### Minimum direct gap across crystals of space group I-42d that contain nitrogen: looking for a match

I want to find which of 10 crystals of space group I-42d that contain nitrogen has a minimum direct gap of 7.785 eV, within 0.200 eV. I calculate the minimum direct gap for one candidate at a time with GLLB-SC in GPAW. I used structures relaxed beforehand with PBEsol. I list the known mean atomic mass of every candidate here:

```
candidate  mean atomic mass (u)
MgGeN2                       31
Ge2SiN4                      33
MgSnN2                       43
Hf2SiN4                      63
MgHfN2                       58
NaPN2                        20
CuPN2                        31
LiPN2                        16
B2PN                         17
MgSiN2                       20
```

Among crystals of space group I-42d that contain nitrogen, a higher mean atomic mass has mostly gone with a smaller minimum direct gap in earlier results, so I let that guide the choice.

1. Candidate 1 is Hf2SiN4. Result: 3.504 eV.
2. That is too low, so next is a crystal with a lower mean atomic mass: NaPN2, at 20 u. It gives 7.883 eV.

Close enough to 7.785 eV. This is the one.